We sought the crystal among 9 crystals of space group I-4m2 that contain nitrogen whose minimum direct gap is 3.0 eV, within 0.1 eV. The minimum direct gap was calculated for one candidate at a time with HSE06 in VASP. All structures were first relaxed with PBEsol, a method other than the one used here.

The table below gives the known mean atomic mass for each candidate.

| candidate | mean atomic mass (u) |
|---|---|
| Ga4InN5 | 46.37 |
| ScAl2N3 | 23.49 |
| AlGa2N3 | 34.74 |
| YSc2InN4 | 43.71 |
| Ga2InN3 | 49.38 |
| GaIn2N3 | 56.90 |
| In3P2N | 70.07 |
| Al3P2N | 26.15 |
| Sc2InN3 | 41.13 |

Earlier results for crystals of space group I-4m2 that contain nitrogen show that those with a higher mean atomic mass mostly have a smaller minimum direct gap. This trend guides the choice of candidates.

For the first candidate, Ga2InN3, the minimum direct gap came out as 1.8 eV. The last result fell short of the target. We therefore moved to a lower mean atomic mass and calculated Sc2InN3 (41.13 u), obtaining 3.0 eV. It is therefore the crystal that was looked for. The search required two runs.